For SrO (rock salt), we seek the biaxial strain in the (111) plane that yields a basal-plane lattice thermal conductivity at 300 K of 15.39 W/(m K) to within 0.20 W/(m K), by means of PET-MAD-S 1.6+D3(BJ) calculations in UPET. The settings considered here are limited to -1, -0.5, +0.5 and +1 %.

A first run is performed at +1 % and gives 11.94 W/(m K). Because the first run, performed at the limiting setting, fell short of the target, the search is confined to one side, and +0.5 % is evaluated next, yielding 13.01 W/(m K). A straight line through the last two runs reaches the target at approximately −0.61 %. The nearest available setting, −0.5 %, gives 15.43 W/(m K). Agreement with 15.39 W/(m K) is thus achieved within the tolerance, concluding the search after three runs.